### Which strain along [0001] under uniaxial stress gives NaYbS2 (R-3m) the wanted density

I looked for the strain along [0001] under uniaxial stress at which the density of NaYbS2 (R-3m) comes to 5.02 g/cm³, within 0.01 g/cm³, using PBEsol in VASP. We can only run the calculations at -2, -1, 0, +1 and +2 %.

At 0 %, the first run gives 5.08 g/cm³. The value so far is too high. Since stretching a crystal usually lowers its density, the next run was +1 %, which gave 5.05 g/cm³. A linear estimate through the last two runs gives about +2.0 %. +2 % is the nearest setting there, with 5.01 g/cm³. This lies within the tolerance of the target, which ends the search.